We are looking for a crystal with a volume per atom of 17.0 Å³, within 0.4 Å³, among 15 crystals that contain oxygen. The volume per atom of each candidate is calculated with PBE+U in VASP, one by one. The table below gives the mean atomic mass, which is known for all candidates:

| candidate | mean atomic mass (u) |
|---|---|
| NbCr3Ag2O8 (R-3m) | 42.3 |
| Rb5CrFe2O6 (I-42d) | 49.1 |
| MnZn4InO7 (P6_3/mmc) | 41.8 |
| Fe2HgO4 (I4_1/amd) | 53.8 |
| CaCoGeO4 (Pnma) | 33.7 |
| RbVAgO3 (Cmcm) | 48.7 |
| Mn8Cd3CoO16 (C222) | 39.0 |
| Cs3CrO3 (P2_13) | 71.2 |
| KCoO2 (I-42d) | 32.5 |
| MgMn3CoO8 (R-3m) | 28.9 |
| CsFeSnO4 (Imm2) | 53.1 |
| RbLaNiO3 (C2/m) | 55.2 |
| BaScCo2O5 (P4/nmm) | 42.2 |
| MgCr4O7 (C2/c) | 28.7 |
| Rb3CrGe2O7 (P6_3/mmc) | 43.5 |

Previous results give us a rule of thumb for crystals that contain oxygen. When their mean atomic mass is higher, their volume per atom is mostly larger too, and this guides the choice. We start with CaCoGeO4, which comes out at 13.3 Å³. The value lies below the target. A crystal with a higher mean atomic mass should help, so NbCr3Ag2O8 (42.3 u) is next, giving 12.5 Å³. So NbCr3Ag2O8 went the wrong way. The rule of thumb does not always hold, and the mean atomic mass is only part of the picture. Since the value falls short, we look for a higher mean atomic mass and choose Fe2HgO4, with 53.8 u. Its result is 12.6 Å³. That falls short of the target, which points to a higher mean atomic mass. The choice is Cs3CrO3, with a mean atomic mass of 71.2 u, and it comes out at 29.1 Å³. On a straight line through the last two results, the target falls at a mean atomic mass of about 58.4 u. So we try RbLaNiO3, the closest one left at 55.2 u, and get 16.8 Å³. After five runs, RbLaNiO3 hits the target with 16.8 Å³.